To find the biaxial strain in the (0001) plane at which Al (P6_3/mmc) had a volume per atom of 16.400 Å³, within 0.020 Å³, a series of r2SCAN calculations was run in VASP 6.6.1. Runs could be performed only at 0, +0.75, +1.5 and +2.25 %.

The search began at 0 %, which gave 15.925 Å³. Because stretching a crystal usually gives it more volume, and the value obtained so far was too low, the appropriate next setting was +1.5 %. It gave 16.242 Å³. A straight line through the last two runs reached the target at about +2.25 %. The nearest available setting was +2.25 %, which gave 16.389 Å³. That value was close enough to 16.400 Å³, and no further runs were made. In total the search took three runs.